Among 12 crystals of space group Pm-3m, we look for an elastic constant C44 of 148.8 GPa, within 5.0 GPa. Calculations with PET-MAD-S 1.6 in UPET test the candidates one after another.

Below is the mean nearest-neighbour distance of each candidate, taken from earlier calculations.

```
candidate  mean nearest-neighbour distance (Å)
Ti3InN4                                   2.18
Al3InN4                                   2.12
La4SbAs3                                  3.13
Ba3CdF8                                   2.49
Hf4CN3                                    2.28
LuB6                                      1.81
Ca3SbCl3                                  2.97
Y3CuN                                     2.56
La4Bi3Sb                                  3.31
Sc3GaC                                    2.41
Zr4C3N                                    2.34
Ti4BN3                                    2.15
```

For crystals of space group Pm-3m, earlier results help. When the mean nearest-neighbour distance is larger, the elastic constant C44 is mostly lower. The choice follows this trend.

For Hf4CN3, the first candidate, the calculation gives 118.3 GPa. That is too low. So a crystal with a smaller mean nearest-neighbour distance comes next: Al3InN4, whose mean nearest-neighbour distance is 2.12 Å. It gives 241.8 GPa. Linear estimate: mean nearest-neighbour distance near 2.24 Å. Of the remaining crystals, Ti3InN4 is closest (2.18 Å). The calculation gives 138.4 GPa. Too low. We move to a smaller mean nearest-neighbour distance and pick Ti4BN3 (2.15 Å). The result is 151.8 GPa. This is within the tolerance. It is the crystal we were looking for.